Which pressure gives NiCu2Ag3Sn2 (R3m) the lattice parameter a we want

For NiCu2Ag3Sn2 (R3m), I searched for the pressure that gives a lattice parameter a of 4.4264 Å, within 0.0060 Å. The runs used PBEsol in VASP 6.6.1. Any run would have to use one of 0, 4, 8 and 12 GPa.

Starting at 8 GPa, I got 4.3894 Å. Right now the value is too low. Since pressure usually shortens the lattice parameters, I moved to 0 GPa. The value there is 4.4726 Å. Drawing a straight line through the last two points puts the target near 4.4 GPa. The nearest setting I can use is 4 GPa. It gives 4.4280 Å. This one is within the tolerance. The search is finished.

Below are all the runs I just described, in the order they were made.

\begin{tabular}{lr}
\hline
pressure (GPa) & a (Å) \\
\hline
8 & 4.3894 \\
0 & 4.4726 \\
4 & 4.4280 \\
\hline
\end{tabular}